To find a crystal among 11 crystals of space group Pm with a density of 4.915 g/cm³ to within 0.100 g/cm³, sequential PBE+D3(BJ) calculations were carried out in the unnamed plane-wave code.

The mean atomic mass, already known for every candidate, is listed in the following table.

| candidate | mean atomic mass (u) |
|---|---|
| VW3Te4S4 | 103 |
| In4TeSe2S | 97 |
| Sn2SeS3 | 69 |
| Sn4TeSeS6 | 73 |
| Ge4TeSeS6 | 57 |
| In3SbTe3Se3 | 109 |
| Ti4Te3Se5 | 81 |
| BiSb3Te3Se3 | 119 |
| WSeS | 98 |
| Sc2InBiTe6 | 118 |
| Hf2Se3S3 | 86 |

Among crystals of space group Pm, a higher mean atomic mass had mostly gone with a higher density in earlier results, and this was used to select the next candidate. We began with In3SbTe3Se3, which gave 6.484 g/cm³. Since the value exceeded the target, the next candidate was chosen with a lower mean atomic mass. The calculation for Hf2Se3S3 (86 u) yielded 6.694 g/cm³. Contrary to the guiding tendency, the result for Hf2Se3S3 moved away from the target. Factors other than the mean atomic mass evidently played a role, and the search continued. To lower the result, we selected Sn2SeS3, whose mean atomic mass of 69 u was lower, and obtained 4.877 g/cm³. The search among crystals ended here, as this candidate matched the target within the tolerance.